We want to know the thickness of a film with (010) faces for which the density of states near the Fermi level of NiGe (Pnma) comes to 0.510 states/eV per atom within 0.003 states/eV per atom. Calculations with r2SCAN, carried out in the unnamed plane-wave code, will tell us. All calculations start from structures that were relaxed with PBE in a previous step. The set of possible settings is fixed: runs can be made at 3.5, 5.2, 7 and 8.7 Å, but not at any other value.

A first run at 7 Å gives a value of 0.519 states/eV per atom.

Because the result is too high and a single run says nothing about the direction, we add a run at 8.7 Å. The result is 0.511 states/eV per atom. Since the value now falls within the tolerance, no further runs are needed, and the search finishes after two runs.